## Minimum direct gap of ScInSi2O7 (C2) as a function of strain along [010] under uniaxial stress

At which strain along [010] under uniaxial stress does the minimum direct gap of ScInSi2O7 (C2) reach 3.887 eV, within 0.008 eV? We answer this with rSCAN calculations in VASP. Structures were relaxed beforehand with PBE. Calculations are available only at 0, +1, +2 and +3 %.

The first run, at +1 %, gives 3.993 eV. Too high, but the trend is not yet known. A second run at +3 % yields 3.885 eV. With this result within tolerance, the search for 3.887 eV ends. An exact 3.887 eV would follow at about +2.96 %, interpolated between runs.